Which biaxial strain in the (001) plane gives ZrZn4Sb2As2 (P4/mmm) a density of 6.302 g/cm³ within 0.030 g/cm³? Calculations with r2SCAN in the unnamed plane-wave code answer this. No settings other than -3, -1.5, 0, +1.5 and +3 % can be run.

Starting from -3 % gives 6.385 g/cm³. The value so far is too high. Since stretching a crystal usually lowers its density, the next run uses 0 %, which gives 6.113 g/cm³. A straight line through the last two runs reaches the target at about -2.1 %. The nearest available setting is -1.5 %, which gives 6.246 g/cm³. The search ends without a match. The results at -3 % and -1.5 %, which are neighbours among the available settings, bracket 6.302 g/cm³, yet both fall outside the tolerance. -1.5 % comes closest, at 6.246 g/cm³. Linear interpolation puts the target near -2.1 %.